## Candidates with a given minimum direct gap from crystals of space group P-3m1

For 10 crystals of space group P-3m1, the question is which one has a minimum direct gap of 0.7 eV, give or take 0.1 eV. The minimum direct gap of each candidate is calculated in turn with optB86b-vdW in VASP 6.6.1. The table below lists the mean nearest-neighbour distance of each candidate, taken from earlier calculations.

```
candidate,mean nearest-neighbour distance (Å)
MoSeS,2.4553
WMoS4,2.4114
WMoSe4,2.5402
Mg3Sb2,2.8872
Sc2InN3,2.2598
Sc2Ge2Te5,2.9179
WMoTe4,2.7311
Ge2Sb2Te5,3.0027
Sb2Te3,3.0489
La2SO2,2.5398
```

Earlier results for crystals of space group P-3m1 show that those with a larger mean nearest-neighbour distance mostly have a smaller minimum direct gap. This guides the choice of candidates.

A first calculation for Ge2Sb2Te5 yields a minimum direct gap of 0.3 eV.

That is too low, so a crystal with a smaller mean nearest-neighbour distance comes next: Mg3Sb2, with 2.8872 Å. It gives 1.1 eV.

A straight line through the last two results puts the target at a mean nearest-neighbour distance of about 2.9449 Å. Of the remaining candidates, Sc2Ge2Te5 comes nearest (2.9179 Å), and it gives 0.8 eV.

The search ends here, since this crystal meets the target of 0.7 eV.